Here is a search problem. Which of these 12 crystals that contain calcium has a refractive index at 589 nm with excitons of 1.93 to within 0.02? We answer it with VASP 6.6.1 at the HSE06+BSE level, one candidate after another. The atomic positions and cell shapes were taken from a relaxation with r2SCAN. We start from the energy of the first bright exciton of the candidates, which earlier calculations provide:

```json
[
  {"candidate": "Ca4ClF7 (Pm)", "first bright exciton (eV)": 6.423},
  {"candidate": "CaWO4 (I4_1/a)", "first bright exciton (eV)": 4.562},
  {"candidate": "CaCl2 (Pnnm)", "first bright exciton (eV)": 5.822},
  {"candidate": "CaO (rock salt)", "first bright exciton (eV)": 5.144},
  {"candidate": "Ca3MgO4 (Pmmm)", "first bright exciton (eV)": 5.064},
  {"candidate": "CaF2 (P-62m)", "first bright exciton (eV)": 7.974},
  {"candidate": "CaSiN2 (I-42d)", "first bright exciton (eV)": 5.070},
  {"candidate": "CaMoO4 (I4_1/a)", "first bright exciton (eV)": 3.814},
  {"candidate": "SrCaTi2O6 (R3)", "first bright exciton (eV)": 4.357},
  {"candidate": "CaCl2 (Pbcn)", "first bright exciton (eV)": 5.995},
  {"candidate": "CaTiO3 (R-3)", "first bright exciton (eV)": 4.483},
  {"candidate": "Ca3PbF8 (Pm-3m)", "first bright exciton (eV)": 5.643}
]
```

To choose the next candidate, we use a trend from earlier results for crystals that contain calcium: where the energy of the first bright exciton is higher, the refractive index at 589 nm with excitons is mostly lower.

1. Starting with SrCaTi2O6, we get 2.20.
2. That's above the target. Next is Ca3PbF8, whose energy of the first bright exciton is higher at 5.643 eV, and it gives 1.68.
3. A linear estimate from the last two results suggests an energy of the first bright exciton of roughly 5.025 eV. We take Ca3MgO4, whose energy of the first bright exciton of 5.064 eV is nearest, and get 1.92.

That matches the target of 1.93, so the search ends with this crystal.